Screening crystals of space group P3m1 for a specified mean nearest-neighbour distance

Problem: 17 crystals of space group P3m1 are candidates for a mean nearest-neighbour distance of 2.533 Å, within 0.030 Å. We calculate them one by one with PW91 in VASP. The mean atomic mass of each candidate is already known:

```
candidate    mean atomic mass (u)
Ba3SrTaNbO9                 61.16
WMoSi2C4                    48.00
Cd2AsCl                     83.80
Cd3TeSeS                    95.98
Co2AgRh                     82.16
Zn6Te2Se3S                  76.37
BaSnCO                      71.01
NbSi3C4                     28.15
BaGeCO                      59.49
HfTiMoN3                    60.72
BaSiCO                      48.36
HfMoCO                      75.61
Mg2Hg2SeS3                  78.12
TiMoCN                      42.46
TaNbCN                      74.97
Zn2CdHgS4                   71.50
ZrHfSnO6                    53.82
```

Guide: in earlier results for crystals of space group P3m1, the mean nearest-neighbour distance is mostly larger where the mean atomic mass is higher.

We start with HfTiMoN3: 2.175 Å. Since the value is too low, Cd2AsCl follows, its mean atomic mass being higher at 83.80 u. It yields 2.648 Å. A straight line through the last two results puts the target at a mean atomic mass of about 78.19 u. Of the crystals left, Mg2Hg2SeS3 comes nearest (78.12 u), and it gives 2.540 Å. The search ends here: this crystal is the one sought, after three runs.